Which biaxial strain in the (0001) plane brings the mean nearest-neighbour distance of Ga2SeS (P6_3mc) to 2.3825 Å, within 0.0008 Å, can be answered with PET-MAD-S 1.6+D3(BJ) calculations in UPET 0.3.1, and that is what was done here. We can run the calculation at -1.5, -1, -0.5 and 0 % and at no other setting.

The first run, at 0 %, gives 2.3938 Å. Because stretching a crystal usually moves its atoms apart, a result that is too high points toward -1 %. Running that setting gives 2.3828 Å. That meets the target within the tolerance, so we can stop here.